Worked exercise: from a list of 12 films with (001) faces, identify one with a maximum atomic spin moment of 4.3 μB, give or take 0.1 μB. The calculations use PBEsol in SIESTA and are done one by one. It should be borne in mind that the atomic positions and cell shapes come from a prior relaxation with PBE. From earlier calculations, the density of states near the Fermi level of each candidate is already known, as listed below.

```
candidate        crystal structure                     film  DOS within 0.2 eV of the Fermi level (states/eV per atom)
Co2Ni2AuPt(001)                  –  13 Å, Au at the surface                                                      1.311
Mn3Cu2O5(001)                    –  11 Å, Cu at the surface                                                      0.395
Mn3Ni2O5(001)                    –  11 Å, Ni at the surface                                                      0.775
MnSi(001)                    P2_13                    4.5 Å                                                      0.647
MnCu5(001)                    P2/m                   12.7 Å                                                      0.438
CrMoSiGe(001)                 P2_1                   14.5 Å                                                      0.655
CoSe2(001)                    Pa-3                    8.8 Å                                                      0.522
Ti3Al2Cu(001)                 P2/m                   20.4 Å                                                      1.049
FeGe(001)                    P2_13                    4.7 Å                                                      0.767
Fe2CuAuBi2(001)              P-4m2                   22.7 Å                                                      1.025
FeCoMo(001)                      –  12 Å, Mo at the surface                                                      1.157
MnO(001)                         –  11 Å, Mn at the surface                                                      0.330
```

Earlier results for films with (001) faces show that those with a higher density of states near the Fermi level mostly have a smaller maximum atomic spin moment. We use this to guide the choice. The first candidate is MnO(001), whose maximum atomic spin moment comes out at 4.6 μB. That is too high, so we turn to a crystal with a higher density of states near the Fermi level: Mn3Cu2O5(001), whose density of states near the Fermi level is 0.395 states/eV per atom. It gives 4.3 μB. This is the crystal we were looking for, so the search ends here.